## Crystals that contain scandium: search for a set maximum zone-centre phonon frequency without LO shift

Among 10 crystals that contain scandium, a crystal with a maximum zone-centre phonon frequency without LO shift of 681 cm⁻¹, within 20 cm⁻¹, was sought. Candidates were calculated one after another with MACE-MPA-0 in MACE. Earlier calculations had already given the bulk modulus of every candidate. These values were as follows.

| candidate | bulk modulus (GPa) |
|---|---|
| Sc2TiFeO6 (Amm2) | 95.8 |
| YScMn2O6 (P-3m1) | 156.2 |
| LuScO3 (R-3c) | 135.8 |
| Li2ScAsS4 (C2/m) | 58.2 |
| ScCu2PS2 (I4/mmm) | 73.6 |
| ScAl2GaSe6 (R3) | 65.0 |
| Sc2InCo (P4/mmm) | 84.7 |
| ScGa3Cu4O8 (P-3m1) | 123.9 |
| KScNb2O6 (Amm2) | 137.2 |
| YSc3N (Pm-3m) | 63.1 |

The choice of candidates followed earlier results for crystals that contain scandium, in which a higher bulk modulus mostly came with a higher maximum zone-centre phonon frequency without LO shift. Calculation began with Li2ScAsS4, whose maximum zone-centre phonon frequency without LO shift came out at 322 cm⁻¹. Since the value was below the target, the search moved to a higher bulk modulus with ScGa3Cu4O8, at 123.9 GPa, which gave 679 cm⁻¹. This crystal met the tolerance, and the search stopped after two runs.